The target is a minimum direct gap of 6.06 eV for C (diamond), within 0.01 eV, and the setting to find is the isotropic strain. The runs used r2SCAN in the unnamed plane-wave code. We can only run the calculations at -3, -2.5, -2, -1.5, -1, -0.5 and 0 %.

Run one, at 0 %: 5.90 eV. With the first run at the limit of the range giving a value that was too low, every remaining setting lies on one side of it. Next in line was −1 %, which gave 5.98 eV.

The linear estimate from the last two runs is about −2.00 %. The closest setting available is −2 %, giving 6.07 eV. The result is within the tolerance. The search is finished after three runs.

For reference, the full list of runs, oldest first:

\begin{tabular}{lr}
\hline
strain (\%) & minimum direct gap (eV) \\
\hline
0 & 5.90 \\
-1 & 5.98 \\
-2 & 6.07 \\
\hline
\end{tabular}